Calculations at the PBE level in Quantum ESPRESSO are used here to find, one by one, which of 10 crystals that contain aluminium has an effective hole mass of 0.21 mₑ, within 0.04 mₑ. The crystal structures used here had been relaxed beforehand with PBEsol. Listed here is band gap for the candidates, as found in earlier calculations.

```
candidate	band gap (eV)
AlGaAsP (Pmm2)	1.248
Y2ScAlO6 (R3)	4.780
GaAlAs2 (P-4m2)	1.067
Al2InSb3 (P3m1)	0.678
GaAl3N4 (P-43m)	3.431
LaAl2BiO6 (I-42m)	2.597
Al2InP3 (P3m1)	1.294
Mg3Al2O6 (R3m)	3.715
Al2GaN3 (I4/mmm)	2.594
NaLiAl2Se4 (C222_1)	2.621
```

Among crystals that contain aluminium, a larger band gap has mostly gone with a larger effective hole mass in earlier results, and the choice here follows this.

The first candidate is GaAl3N4, with an effective hole mass of 0.63 mₑ.

Since the result is too high, NaLiAl2Se4 is chosen next for its smaller band gap of 2.621 eV, and it gives 0.88 mₑ.

That is further from the target than before, so the band gap of NaLiAl2Se4 did not predict it well. The search continues. Since the result is too high, Al2InP3 is chosen next for its smaller band gap of 1.294 eV, and it gives 0.31 mₑ.

Next, GaAlAs2 is chosen, since its band gap of 1.067 eV lies nearest to the 1.061 eV given by a straight line through the last two results. It gives 0.16 mₑ.

The value lies below the target. A candidate with a larger band gap is needed. AlGaAsP, at 1.248 eV, gives 0.22 mₑ.

At 0.22 mₑ, AlGaAsP lies within the tolerance, so the search ends after five runs.